Determination of the share of O replaced by S that yields a prescribed lattice parameter c in CaZnO2 (Pmmn)

At which share of O replaced by S does the lattice parameter c of CaZnO2 (Pmmn) come to 7.362 Å, within 0.060 Å? This is determined below with WC in SIESTA. The settings considered here are restricted to 0, 25, 75 and 100 %.

A first calculation at 100 % gives 7.482 Å. The first calculation used the setting at one end of the range and gave a value above the target. The search was accordingly restricted to the remaining side, where 25 % yielded 6.621 Å. The target is bracketed by 25 % and 100 %. At 75 %, which lies in between, 7.322 Å is obtained. The target is thus reached within the tolerance, and the search was completed after three runs.

The calculations are summarised below in the order of their execution.

| share replaced (%) | c (Å) |
|---|---|
| 100 | 7.482 |
| 25 | 6.621 |
| 75 | 7.322 |